A target maximum zone-centre phonon frequency without LO shift among crystals that contain iridium

Calculations with PET-OMat-S in UPET search 13 crystals that contain iridium for a maximum zone-centre phonon frequency without LO shift of 174.3 cm⁻¹, within 20.0 cm⁻¹. One candidate is calculated at a time. The mean atomic mass of each candidate is already known. It is listed below.

| candidate | structure | mean atomic mass (u) |
|---|---|---|
| PdIrGe2 | Pmc2_1 | 111.0 |
| SrIr2 | cubic Laves | 157.4 |
| Al4NiCu2Ir | Pmmm | 60.7 |
| CoIr3Si2Ge2 | P4mm | 104.6 |
| HfIr3 | Cu3Au type | 188.8 |
| Al3Co2Ir | P4/mmm | 65.2 |
| Ga4NiIr3 | Im-3m | 114.3 |
| HfNbVIrO8 | Pmmm | 53.5 |
| IrRu2MoO8 | Cmm2 | 51.5 |
| YScIr4 | F-43m | 150.5 |
| MgIr2Ge | Heusler | 120.3 |
| Al5Cu4Ir3 | Cmm2 | 80.5 |
| Al3NiPtIr | P4mm | 87.8 |

The search was guided by earlier results for crystals that contain iridium. In these, the maximum zone-centre phonon frequency without LO shift is mostly lower where the mean atomic mass is higher.

The first calculation, for Al4NiCu2Ir, gives 379.7 cm⁻¹.

This exceeds the target. PdIrGe2 is chosen next, since its mean atomic mass of 111.0 u is higher. The result is 246.2 cm⁻¹.

A linear estimate from the last two results gives a mean atomic mass of about 138.1 u. The closest remaining crystal is YScIr4, at 150.5 u. Its result is 233.1 cm⁻¹.

This lies above the target. A higher mean atomic mass is needed. SrIr2 has 157.4 u and gives 174.8 cm⁻¹.

The crystal meets the condition. The search took four runs.